Setting the in-plane stress of SnTe2 (Fd-3m) by adjusting the biaxial strain in the (001) plane

At what biaxial strain in the (001) plane does SnTe2 (Fd-3m) reach an in-plane stress of 0.936 GPa, to within 0.100 GPa? Calculations with LDA in the unnamed plane-wave code answer this. The runs are restricted to -3, -1.5, +1.5 and +3 %. No other settings can be used.

At +1.5 %, the first value obtained is 0.431 GPa.

So far the result is too low, and we know that more stretching needs more tensile stress. That points to +3 % as the next setting. It gives 0.894 GPa.

The result lies within the tolerance, which ends the search after two runs.